Finding the pressure at which AlRh (CsCl type) reaches a target maximum zone-centre phonon frequency without LO shift

Target: a maximum zone-centre phonon frequency without LO shift of 294.43 cm⁻¹ ± 0.90 cm⁻¹ for AlRh (CsCl type). Runs with PBEsol in VASP vary the pressure until the target is met. Runs are possible only at 0, 1.5, 3 and 6 GPa.

The first try uses 0 GPa and yields 290.10 cm⁻¹.

The first run sits at an end of the available range, and its value is too low. This leaves settings on one side only. The next run uses 1.5 GPa and gives 294.55 cm⁻¹.

With this result inside the tolerance, the search ends. It takes two runs in all.